## Screening crystals that contain iron for a specified mean nearest-neighbour distance

The task is to find, among 13 crystals that contain iron, a crystal with a mean nearest-neighbour distance of 2.5925 Å within 0.0300 Å. We use SevenNet-l3i5 in SevenNet and treat the candidates one by one. The table below gives the known mean atomic mass of each candidate.

| candidate | mean atomic mass (u) |
|---|---|
| Ga2FeCo (P4/mmm) | 63.6 |
| BiFeO3 (R3c) | 62.6 |
| FeRhSi (P-62m) | 62.3 |
| La2MnFeO6 (P4/mmm) | 48.5 |
| FeCoNi4Pt2 (Pmmm) | 92.5 |
| FeB (Cmcm) | 33.3 |
| Fe2MoB4 (Immm) | 35.8 |
| FeNi3 (I4/mmm) | 58.0 |
| Fe2Pd3Pt3 (P4mm) | 127.0 |
| TiFeCu2Se4 (I-42m) | 68.3 |
| Fe3NiN (Pm-3m) | 48.0 |
| AlFeO3 (R-3) | 26.2 |
| FePtSb (P-62m) | 124.2 |

Among crystals that contain iron, a higher mean atomic mass mostly goes with a larger mean nearest-neighbour distance, as earlier results show. The search uses this relation to choose its candidates. For FeCoNi4Pt2, our first candidate, the calculation yields 2.5450 Å. We are below the target and move to FePtSb, whose mean atomic mass of 124.2 u is higher. This gives 2.6017 Å. This crystal matches the target 2.5925 Å and ends the search after two runs.